The question addressed is at which strain along [11-20] under uniaxial stress the minimum direct gap of Ga2InN3 (P-3m1) reaches 2.02 eV, within 0.01 eV. This is answered by HSE06@PBE calculations in GPAW. Prior to these calculations, all structures were relaxed with PBE. Runs are possible at -2, -1, 0, +1 and +2 % and at no other settings.

A first run was made at -2 %, giving 2.11 eV. Since the first run, at an extreme setting, gave a value that was too high, the settings on one side only are left. The next run is made with 0 %, giving 2.06 eV.

Drawing a straight line through the last two results gives about +1.6 % for the target. At +2 %, the nearest setting available, 1.97 eV was found. A linear estimate from the last two runs places the target near +0.9 %. The closest available setting is +1 %, where 2.02 eV was obtained. The result lies within the tolerance of the target, and no further runs are made. In total, four runs were required.